### Finding a target Young's modulus among crystals with the half-Heusler structure

We search 9 crystals with the half-Heusler structure for a Young's modulus of 260 GPa, within 7 GPa, running PET-OMAD-S in UPET 0.3.1 on a single candidate at each step. The following table lists the mean nearest-neighbour distance for each candidate, taken from earlier calculations.

| candidate | mean nearest-neighbour distance (Å) |
|---|---|
| LiGaC | 2.14 |
| CdAgSb | 2.84 |
| LiMgP | 2.58 |
| AlInPt | 2.67 |
| PtIrSi | 2.43 |
| MgPdSb | 2.71 |
| YPdBi | 2.87 |
| VCoSi | 2.32 |
| NbFeAs | 2.45 |

Among crystals with the half-Heusler structure, a larger mean nearest-neighbour distance mostly goes with a lower Young's modulus, according to earlier results. The search uses this to choose among the candidates.

1. First, we calculate LiMgP and obtain 97 GPa.
2. This is too low, so the next candidate has a smaller mean nearest-neighbour distance: LiGaC, at 2.14 Å. It gives 271 GPa.
3. Too high, so we turn to VCoSi, whose mean nearest-neighbour distance of 2.32 Å is larger. It gives 261 GPa.

The search therefore ends with this crystal as the one sought.